Which of 12 crystals that contain chlorine has a band gap of 3.865 eV, within 0.100 eV? To answer this, the candidates are calculated one at a time with PBE0@PBE in GPAW. These calculations start from structures relaxed with LDA.

The table below lists the mean atomic mass of each candidate. These values are already known.

| candidate | structure | mean atomic mass (u) |
|---|---|---|
| Li6CdCl8 | Fm-3m | 29 |
| Tl2TeCl6 | Fm-3m | 83 |
| K2ICl | R-3m | 60 |
| K4IBrCl2 | P2/m | 54 |
| Li6MgCl8 | Fm-3m | 23 |
| Cs2ICl | R-3m | 107 |
| K4IBrCl2 | P2/c | 54 |
| PbBiClO2 | Cmcm | 97 |
| Ba2Cl2O | Ibam | 72 |
| BaBiClO2 | Cmcm | 83 |
| SrBiClO2 | Cmcm | 73 |
| CdBiClO2 | Cmcm | 78 |

For crystals that contain chlorine, a higher mean atomic mass mostly goes with a smaller band gap. The search uses this as a guide. Li6CdCl8 is the first candidate. Its band gap is 6.440 eV. Since this is too high, SrBiClO2 is chosen next. Its mean atomic mass, 73 u, is higher. It gives 5.385 eV. The result is too high. The next candidate is PbBiClO2, with a higher mean atomic mass of 97 u. It gives 3.568 eV. This lies below the target. A crystal with a lower mean atomic mass is tried next: Tl2TeCl6, at 83 u. The result is 3.692 eV. The value is too low. So the search moves to a lower mean atomic mass. The next candidate is CdBiClO2 (78 u), which gives 3.810 eV. So this crystal meets the target of 3.865 eV. The search stops.